# Volume per atom of V4GaS8 (F-43m) as a function of strain along [001] under uniaxial stress

At which strain along [001] under uniaxial stress does the volume per atom of V4GaS8 (F-43m) reach 17.76 Å³, within 0.02 Å³? We answer this with calculations using PBE in VASP 6.6.1. For this question, the set of allowed settings is fixed: -1.2, 0, +1.2 and +2.4 %.

At 0 %, the first run gives 17.70 Å³. The next run uses +2.4 % and gives 17.90 Å³. This choice follows from two facts: the value so far is too low, and stretching a crystal usually gives it more volume. A straight line through the last two runs reaches the target at about +0.7 %. The nearest available setting is +1.2 %, and it gives 17.80 Å³. Settings 0 % and +1.2 % bracket the target of 17.76 Å³, yet both results lie outside the tolerance, and no setting exists between them. The best available result is therefore 17.80 Å³, obtained with +1.2 %. Drawing a straight line between the two results gives about +0.7 % as the point where the target would be reached.